The task is to find one of 10 films that contain tellurium whose electron affinity is 3.9 eV, within 0.1 eV. The electron affinity is obtained from calculations with HSE06@PBE in GPAW, made for a single candidate at a time. The geometries on which these values rest were obtained earlier by relaxation with r2SCAN. The table below gives the band gap of every candidate, taken from earlier calculations.

```
candidate          crystal structure    film  band gap (eV)
Cs2Te3(110)                   Cmc2_1  13.7 Å            1.5
MgTe(10-10)                 wurtzite  11.9 Å            3.2
BeCd4Te3Se2(010)                  Cm   6.5 Å            2.3
Cd2HgTe2S(010)                  Imm2   4.5 Å            1.9
MgPb2Te2Se(110)                 I4mm   9.4 Å            1.2
K2Te(111)               antifluorite   9.5 Å            2.7
Cd4TeSeS2(010)                    Cm   4.3 Å            3.1
ZnTe(110)                zinc blende  13.1 Å            2.4
MgCdHgTe3(010)                  Imm2   9.2 Å            2.0
GeSn2Te2Se(11-20)               P3m1   8.5 Å            1.1
```

Earlier results for films that contain tellurium show that those with a larger band gap mostly have a smaller electron affinity. This guides the choice among the candidates.

A first calculation, for K2Te(111), gives 1.3 eV.

Being too low, this points towards a smaller band gap. The candidate GeSn2Te2Se(11-20), with a band gap of 1.1 eV, gives 3.9 eV.

The value lies within the tolerance, so this is the crystal the search was meant to find.